This search aimed to find the shear strain between [1-100] and [0001] that brings the band gap of GaN (wurtzite) to 3.11 eV, within 0.01 eV. All runs used HSE06@PBE in GPAW. The crystal structures had been relaxed with PBEsol before these calculations. Runs were only possible at 0, +1.8, +3.6 and +5.4 %.

A first run was made at 0 % and gave 3.21 eV. After the first run at the end of the range gave too high a value, the only settings left were on one side of it. We ran +3.6 % next. The result was 3.11 eV. The search ended at +3.6 %, where the value of 3.11 eV met the target.